**Finding the pressure at which Fe2TeS6 (P4_2/mnm) attains a target mean nearest-neighbour distance**

At what pressure does the mean nearest-neighbour distance of Fe2TeS6 (P4_2/mnm) come to 2.206 Å, within 0.006 Å? Calculations with PET-OMat-S in UPET provide the answer. Only a fixed set of settings could be run, namely 0, 5, 10, 15 and 20 GPa.

The starting point was 5 GPa, where the value came out as 2.273 Å. The last result was too high, and because pressure usually brings the atoms closer together, the following run used 15 GPa. It returned 2.206 Å. This meets the target: at 15 GPa, the value is 2.206 Å. The search took two runs.